The target is a density of states near the Fermi level of 0.592 states/eV per atom, within 0.030 states/eV per atom, and the candidates are 14 crystals that contain titanium. Calculations with LDA (VWN) in FLEUR MaX-R8.1 are run for one of them at a time. The structures used here were not relaxed with the same method. They had been relaxed earlier with r2SCAN.

The mean atomic mass is already known for each candidate, as listed below.

| candidate | mean atomic mass (u) |
|---|---|
| Ti3Nb2Cu5 (P3m1) | 64.71 |
| Ti2Mo (I4/mmm) | 63.89 |
| Ti3Cu5Mo2 (P3m1) | 65.32 |
| TiMo8 (I4/mmm) | 90.61 |
| Ti2AlC (P6_3/mmc) | 33.68 |
| TiNbMo2 (F-43m) | 83.17 |
| TiW3 (Ama2) | 149.85 |
| HfTi3N4 (C2/m) | 47.26 |
| TiH2 (I4/mmm) | 16.63 |
| Ti3NbSi2Ge2 (Pmmm) | 54.74 |
| TiWSiC3 (P3m1) | 49.30 |
| TiAl6W (C2/m) | 49.20 |
| ZrHfTiN3 (P3m1) | 59.93 |
| Ti3Pb (P6_3/mmc) | 87.70 |

Earlier results for crystals that contain titanium show that those with a higher mean atomic mass mostly have a higher density of states near the Fermi level, and this guides the choice.

For TiWSiC3, the first candidate, the density of states near the Fermi level is 0.386 states/eV per atom. The result falls short of the target. Next comes Ti3Cu5Mo2, with a higher mean atomic mass of 65.32 u, and it gives 0.983 states/eV per atom. Treating the last two results as lying on a straight line, we expect the target near a mean atomic mass of 54.83 u. We take Ti3NbSi2Ge2, whose mean atomic mass of 54.74 u is closest, and get 0.628 states/eV per atom. After three runs, the search ends without a match. Going by the results so far and the rule we used to guide the search, the crystal we want should have a mean atomic mass between 49.30 u and 54.74 u. None of the untried candidates lies in that interval. The closest result was that of Ti3NbSi2Ge2, at 0.628 states/eV per atom.